We looked for the share of N replaced by P at which AlGa5N6 (Cm) has a lattice parameter c of 8.8299 Å, to within 0.0800 Å, using PBEsol in VASP. The possible settings were 0, 16.7, 50, 83.3 and 100 %, and runs were restricted to these.

A first run was made at 50 % and gave 8.2265 Å. The value was below the target. Since the direction was not yet known, we tried 16.7 % next and got 7.8169 Å. Drawing a straight line through the last two results put the target near 99 %. The closest setting we could use was 100 %. It gave 9.1729 Å. The last two runs, joined by a straight line, pointed to about 79 %. The next run was at 83.3 %, the nearest available setting, and gave 8.8594 Å. That result met the target of 8.8299 Å, and no further runs were made.